Control of the volume per atom of Sr3ZrHfTiO9 (Amm2) through the pressure

At what pressure does the volume per atom of Sr3ZrHfTiO9 (Amm2) come to 13.25 Å³, within 0.04 Å³? Calculations with rev-vdW-DF2 in CP2K provide the answer. Only a fixed set of settings could be run, namely 0, 3, 6 and 12 GPa.

The first run, at 6 GPa, gave 13.06 Å³. It is known that pressure lowers the volume per atom. Because the current value was too low, this pointed to 3 GPa as the next setting, and the run there gave 13.28 Å³. The result meets the target of 13.25 Å³ within the tolerance, which ended the search after two runs.